Search over the biaxial strain in the (001) plane for Sr2SnPbO6 (C2/m), target minimum direct gap 0.890 eV, tolerance 0.007 eV. Method rev-vdW-DF2, program VASP 6.6.1. Before these calculations, each structure was relaxed with PBE. Settings that can be run are limited to 0, +1.5, +3 and +4.5 %.

At 0 % the first run gives 0.912 eV.
The starting setting was the end of the available range, and its value was too high. The search can move in one direction only. Next: +1.5 %, giving 0.886 eV.
The target was 0.890 eV, and this result is within tolerance. Done.
For exactly 0.890 eV, interpolation gives about +1.27 %.